Pressure required for a target birefringence in ThLi2N2 (P-3)

Target: a birefringence of -0.3886 for ThLi2N2 (P-3), within 0.0005. Variable: pressure. Method: PBEsol in the unnamed plane-wave code. The available settings are limited to 0, 3, 6 and 9 GPa.

At 0 GPa the result is -0.3989. The first run used the setting at one end of the range, and its value came out too low. That leaves only the settings on one side, so 3 GPa is tried next. It gives -0.3961.

A straight line through the last two runs reaches the target at about 11.0 GPa. The nearest available setting, 9 GPa, gives -0.3887. This meets the target of -0.3886 within tolerance, so no further runs are needed.